The question is at which biaxial strain in the (0001) plane the volume per atom of Ru (hcp) reaches 14.474 Å³, within 0.030 Å³. We answer it with GFN1-xTB calculations in tblite 0.8.0. Any run has to use one of 0, +1, +2 and +3 %. Settings in between are not available.

Starting from 0 %, we obtain 14.049 Å³. The value so far is too low. Since stretching a crystal usually gives it more volume, the next setting to try is +1 %, and it gives 14.265 Å³. Fit a straight line to the last two results and the target lands at roughly +2.0 %. At +2 %, the nearest setting, we get 14.482 Å³. That is within the tolerance, so the search stops here.

All the runs so far appear below, from first to last.

```
strain (%),volume per atom (Å³)
0,14.049
1,14.265
2,14.482
```